## Selecting from single layers by electron affinity

Among 11 single layers, the search looks for an electron affinity of 1.4 eV, within 0.2 eV. Each candidate receives its own calculation with HSE03 in VASP. The crystal structures come from an earlier relaxation with a different method, PBE. Earlier calculations give the band gap of each candidate, as the following table lists.

```
candidate   band gap (eV)
PtSnSe4               1.4
WTe2                  1.4
CaCdH4O4              4.1
ZrPtSe4               0.6
CaZnH4O4              4.1
Ga2SeS                2.7
MoTe2                 1.4
CoC2S2N2              1.6
Cr3CoS4Br4            1.2
GeSe                  1.4
HfSnS4                1.0
```

In earlier results for single layers, the electron affinity is mostly smaller when the band gap is larger. The candidates are chosen with this in mind. The search starts with GeSe, whose electron affinity comes out at 3.3 eV. Too high. A candidate with a larger band gap follows, namely CaCdH4O4 at 4.1 eV, and yields 1.5 eV. This matches the target of 1.4 eV, and the search ends after two runs.